Finding the biaxial strain in the (001) plane that gives GaInSb2 (P-4m2) a set mean nearest-neighbour distance

Target: a mean nearest-neighbour distance of 2.6729 Å for GaInSb2 (P-4m2), within 0.0020 Å. Calculations with LDA in CP2K 2026.2 search over biaxial strain in the (001) plane. Available settings for runs: -2, -1, 0, +1 and +2 %, and none in between.

Run one: 0 %, with 2.6827 Å. Because stretching a crystal usually moves its atoms apart, a value that is too high points to -2 %. That setting gives 2.6633 Å. A linear estimate from the last two runs puts the target near -1.0 %. The closest setting, -1 %, yields 2.6730 Å. That is close enough to 2.6729 Å, within tolerance, so no further run is made.